Calculations with SevenNet-0 in SevenNet 0.13.0 are used to find a suitable biaxial strain in the (001) plane for In2SiGeO7 (Cm). The target is a mean nearest-neighbour distance of 1.7700 Å. The tolerance is 0.0005 Å. The available settings are limited to -2, -1, 0, +1 and +2 %.

The search starts at 0 %. The result is 1.7723 Å.

The current value is too high. It is known that stretching a crystal usually moves its atoms apart. The search therefore moves to -2 %, which gives 1.7685 Å.

Fitting a straight line to the last two runs gives an estimate of -1.2 %. The run is made at -1 %, the nearest available setting. The result is 1.7701 Å.

The result is close enough to the target. The search finishes after three runs.